The aim is to identify which of 10 crystals of two elements has a transverse speed of sound of 1.771 km/s within 0.080 km/s. Candidates are calculated one after another with PBEsol in the unnamed code.

Earlier calculations provide the mean nearest-neighbour distance for each candidate. These values are collected below.

| candidate | mean nearest-neighbour distance (Å) |
|---|---|
| FeCo8 (I4/mmm) | 2.43 |
| GdSb (rock salt) | 3.09 |
| SiSn (Pmm2) | 2.55 |
| ThRh2 (cubic Laves) | 2.82 |
| NbRh3 (Cu3Au type) | 2.72 |
| WB (I4_1/amd) | 2.10 |
| CdSe (wurtzite) | 2.63 |
| GaCo (CsCl type) | 2.46 |
| Th3Pb2 (P4/mbm) | 3.19 |
| Si3Sn (P3m1) | 2.42 |

The choice of candidates is guided by earlier results for crystals of two elements, in which a larger mean nearest-neighbour distance mostly goes with a lower transverse speed of sound.

The first candidate is GdSb, for which a transverse speed of sound of 2.114 km/s is obtained. This result is above the target, so a crystal with a larger mean nearest-neighbour distance is taken next: Th3Pb2, whose mean nearest-neighbour distance is 3.19 Å. It gives 1.784 km/s. With this result inside the tolerance, the crystal is identified as the one sought, after two runs.